**Which of the crystals of four elements meets a set maximum zone-centre phonon frequency without LO shift**

The goal is a maximum zone-centre phonon frequency without LO shift of 818.01 cm⁻¹, within 20.00 cm⁻¹, among 15 crystals of four elements. Each candidate is calculated in turn, using r2SCAN in the unnamed code. Known values of the mean nearest-neighbour distance, taken from earlier calculations, are given for all candidates in the table.

```
candidate             mean nearest-neighbour distance (Å)
MgAg2SnSe4 (I-42m)                                  2.587
TaWSi2Ge2 (P4/mmm)                                  2.644
BeAl2SiN4 (I-42m)                                   1.793
KLaHf2O6 (Amm2)                                     2.191
Mg2ZnC3N6 (C2/m)                                    1.465
LaYSc2O6 (P4/mmm)                                   2.165
CdSnAsP (I2_12_12_1)                                2.568
Zr2SiGeO8 (I-4)                                     1.782
HfZn2SnO6 (R3)                                      1.997
Mg2GaIn3O8 (R-3m)                                   2.043
GaIn2BiO6 (R3)                                      2.074
ZnCdSi2As4 (I-4)                                    2.409
CdAg2SiSe4 (I-42m)                                  2.430
InCd2AgSe4 (I-42m)                                  2.624
Ag5PS4Cl2 (Amm2)                                    2.342
```

Guiding the search is a trend seen earlier in crystals of four elements, whose members with a larger mean nearest-neighbour distance mostly show a lower maximum zone-centre phonon frequency without LO shift. For GaIn2BiO6, the first candidate, the result is 606.25 cm⁻¹. Too low. Moving to a smaller mean nearest-neighbour distance, we try BeAl2SiN4 (1.793 Å) and get 821.15 cm⁻¹. The search is therefore over: this crystal meets 818.01 cm⁻¹.